In this example we ask which of 12 crystals of three elements has a minimum direct gap of 5.787 eV, within 0.200 eV. The minimum direct gap is calculated for one candidate at a time, using BLYP in Quantum ESPRESSO 7.5. The following table gives the mean nearest-neighbour distance for every candidate. These values were obtained in earlier calculations.

\begin{tabular}{lrr}
\hline
candidate & structure & mean nearest-neighbour distance (Å) \\
\hline
LaOF & R-3m & 2.497 \\
ZrSiO4 & Cmmm & 1.882 \\
YNbO4 & P-4m2 & 2.110 \\
LuNbO4 & P-4m2 & 2.070 \\
ScNbO4 & P2/c & 1.968 \\
YSc2N3 & I4/mmm & 2.244 \\
YCuO2 & P6\_3/mmc & 1.968 \\
Sr3PbF8 & Pm-3m & 2.568 \\
HfTiO4 & P-4m2 & 1.994 \\
SrHfO3 & cubic perovskite & 2.260 \\
Mg3PbF8 & Pm-3m & 2.280 \\
TiGeO4 & Cmmm & 1.945 \\
\hline
\end{tabular}

To choose among the candidates, we can draw on earlier results for crystals of three elements. In these, crystals with a larger mean nearest-neighbour distance mostly have a larger minimum direct gap.

1. To begin with, we calculate YCuO2 and find a minimum direct gap of 2.707 eV.
2. Since the value is too low, the next candidate should have a larger mean nearest-neighbour distance. We take LaOF (2.497 Å) and find 4.193 eV.
3. The result lies below the target. We therefore turn to Sr3PbF8, which has a larger mean nearest-neighbour distance of 2.568 Å, and obtain 5.777 eV.

This is the crystal we were looking for, and the search ends here after three runs.